Which of 9 crystals of space group R3m that contain sulfur has a band gap of 1.670 eV, within 0.070 eV? The band gap is calculated with LDA in Elk, one candidate at a time. Relaxation of the structures had been done with PBEsol in advance.

For every candidate, the mean atomic mass is known in advance:

```
candidate,mean atomic mass (u)
ZnInPS,61
CdZnS2,60
GeS,52
ZnGaPS,50
CdSnSeS,86
InAgSeS,83
MgPbSeS,86
MgGeSeS,52
ZnAlPS,39
```

Among crystals of space group R3m that contain sulfur, a higher mean atomic mass has mostly gone with a smaller band gap in earlier results. The search uses this as a guide.

The first candidate is GeS, with a band gap of 0.231 eV.

Too low. Next comes ZnAlPS, whose mean atomic mass is lower at 39 u, and it gives 1.866 eV.

Too high. Next comes ZnGaPS, whose mean atomic mass is higher at 50 u, and it gives 1.649 eV.

That value lies within the tolerance, and the search among crystals ends here after three runs.